At which biaxial strain in the (11-20) plane does the density of CoRh (R-3m) come to 10.18 g/cm³, within 0.03 g/cm³? Calculations with PW91, carried out in VASP, are used to answer this. Only the settings 0, +1.2, +2.4 and +3.6 % are available for the runs.

The first run, at 0 %, gives 10.52 g/cm³. It is known that stretching a crystal usually lowers its density. As the value so far is too high, the next setting lies on the side this indicates, and the run at +1.2 % gives 10.34 g/cm³.

Drawing a straight line through the last two points puts the target near +2.3 %. The next run is therefore made at +2.4 %, the nearest available setting, and gives 10.17 g/cm³. This result is acceptable within the tolerance, which ends the search.